This section determines the biaxial strain in the (0001) plane at which GaInO3 (P6_3/mmc) has a minimum direct gap of 1.913 eV, within 0.020 eV, using PBEsol in VASP. Runs are restricted to -2, -1, 0, +1 and +2 %, and no intermediate settings can be computed.

At 0 %, the first run gives 1.743 eV. The result falls short of the target. To find which way to move, a second run is made at +1 %, with 1.668 eV. Drawing a straight line through the last two results puts the target near -2.3 %, so the next run is at -2 %. It gives 1.919 eV. The target is reached at -2 %, with 1.919 eV.